**Selection among crystals of space group I4_1md by band gap**

The task is to find which of 12 crystals of space group I4_1md has a band gap of 2.417 eV, within 0.100 eV. The band gap is calculated for one candidate at a time with LDA in GPAW 26.7.0. Geometries were taken from a prior relaxation with PBEsol.

The table below gives the known mean atomic mass of every candidate.

```
candidate,mean atomic mass (u)
HfTiO4,48.4
SiCO4,17.3
SiGeO4,27.5
TiSiO4,23.3
NbP,61.9
HfSiO4,45.1
WMoN,97.9
ZrTiO4,33.8
SnSiO4,35.1
GeSnO4,42.6
In2Te3,122.5
Sb2Te3,125.3
```

The selection relies on a trend seen in earlier results for crystals of space group I4_1md: a higher mean atomic mass mostly accompanies a smaller band gap.

The search begins with WMoN, which gives 0.000 eV.

Since the value falls short of the target, the search moves to a lower mean atomic mass and takes SnSiO4 (35.1 u). Its result is 2.356 eV.

This meets the target within the tolerance, and the crystal sought is thus identified.